Screening of crystals that contain barium for a given bulk modulus

The aim was to find which of 12 crystals that contain barium has a bulk modulus of 79.1 GPa, within 6.0 GPa. Candidates were calculated one after another using PBEsol in the unnamed code.

The following table reports, for each candidate, the volume per atom obtained in earlier calculations.

<table>
<tr><th>candidate</th><th>volume per atom (Å³)</th></tr>
<tr><td>BaNa2SiS4 (I-42m)</td><td>24.0</td></tr>
<tr><td>BaNaTa2O6 (P4/mmm)</td><td>12.9</td></tr>
<tr><td>BaCa3 (Fm-3m)</td><td>43.9</td></tr>
<tr><td>Ba2TiRuO6 (Fm-3m)</td><td>12.5</td></tr>
<tr><td>BaCaO4 (P2_1/c)</td><td>14.8</td></tr>
<tr><td>Ba2TiSiO6 (Fm-3m)</td><td>11.6</td></tr>
<tr><td>Ba3AlO5 (I4/mcm)</td><td>16.4</td></tr>
<tr><td>BaCuTe2 (P4/nmm)</td><td>29.4</td></tr>
<tr><td>Ba2SrF6 (P-3m1)</td><td>18.2</td></tr>
<tr><td>Ba2NbBiO6 (P4/mmm)</td><td>15.6</td></tr>
<tr><td>BaIn2AuGe (I4mm)</td><td>25.2</td></tr>
<tr><td>Ba3BPO3 (P6_3/mmc)</td><td>21.6</td></tr>
</table>

For crystals that contain barium, earlier results indicate that the bulk modulus is mostly lower where the volume per atom is larger. The choice of candidates follows this trend.

The first calculation, for Ba2SrF6, gave 64.5 GPa. Since the value was below the target, we chose a crystal with a smaller volume per atom. The choice was Ba3AlO5, at 16.4 Å³, which gave 78.2 GPa. It is therefore the crystal that was looked for. The search required two runs.